Which of these 9 crystals of two elements has an effective electron mass of 0.33 mₑ, within 0.05 mₑ? We calculate the effective electron mass one candidate at a time with WC in SIESTA 5.4.2. Structure relaxation was done first, with PBEsol, and the values here build on those structures.

The table shows the minimum direct gap of every candidate, taken from earlier calculations.

```
candidate	structure	minimum direct gap (eV)
SiO2	C2	6.4
AlAs	zinc blende	2.0
Sc2O3	R-3c	4.2
SiO2	I-4m2	6.5
Al2O3	R-3c	6.0
In2O3	Ia-3	1.0
In2O3	R-3c	1.1
Si3N4	P6_3/m	4.3
Ga2O3	C2/m	2.2
```

Among crystals of two elements, a larger minimum direct gap has mostly gone with a larger effective electron mass in earlier results. That guides which candidate we try.

The first calculation, for In2O3 (Ia-3), gives an effective electron mass of 0.16 mₑ. Too low. We move to a larger minimum direct gap and take AlAs, with 2.0 eV, which gives 0.31 mₑ. This is the crystal we were after, found after two runs.